**Longitudinal speed of sound among crystals that contain indium**

The task is to identify which of 11 crystals that contain indium has a longitudinal speed of sound within 0.100 km/s of 6.672 km/s, calculating the longitudinal speed of sound with PET-OMat-S in UPET 0.3.1 for one candidate at a time.

The following table gives the known mean atomic mass of every candidate.

| candidate | mean atomic mass (u) |
|---|---|
| ScInN2 (P-4m2) | 46.9 |
| Al2In2SbAs3 (Pm) | 78.8 |
| Ga3In4As7 (R3m) | 85.2 |
| InMoO4 (Cmmm) | 45.8 |
| YInN2 (Pm) | 57.9 |
| Ga3In4AsP6 (Cm) | 66.4 |
| AlGa2In2N5 (I-4m2) | 46.6 |
| InAuSn2 (P-3m1) | 137.3 |
| GaIn2N3 (Cm) | 56.9 |
| GaIn2Sb2P (Imm2) | 95.6 |
| In4SbAs3 (P-43m) | 100.7 |

Within crystals that contain indium, earlier results link a higher mean atomic mass to a lower longitudinal speed of sound in most cases. Candidates are chosen with this in mind. Candidate 1, InAuSn2, yields 2.194 km/s. Since the value is below the target, the next candidate has a lower mean atomic mass: ScInN2 at 46.9 u, giving 6.062 km/s. That is too low, so a crystal with a lower mean atomic mass comes next: InMoO4, with a mean atomic mass of 45.8 u. It gives 6.758 km/s. This is the crystal the search was looking for.